At which biaxial strain in the (001) plane does the volume per atom of SiO2 (rutile) reach 7.883 Å³, within 0.009 Å³? This is determined by calculations with PBE in Quantum ESPRESSO 7.5. No settings other than -1.5, -1, -0.5 and 0 % were considered in the calculations.

At −0.5 %, the first run yields 7.996 Å³. The next run used −1 %, which gave 7.938 Å³. This setting was chosen on the side indicated by physics, since stretching a crystal usually gives it more volume and the preceding value was too high. By a linear estimate from the last two runs, the target lies at about −1.47 %. The run is made at the nearest available setting, −1.5 %, and gives 7.880 Å³. The target 7.883 Å³ is thereby reached within the tolerance, and no further runs were made.

All runs described above are listed in the table below, in the order in which they were carried out.

```
strain (%)  volume per atom (Å³)
−0.5                       7.996
−1                         7.938
−1.5                       7.880
```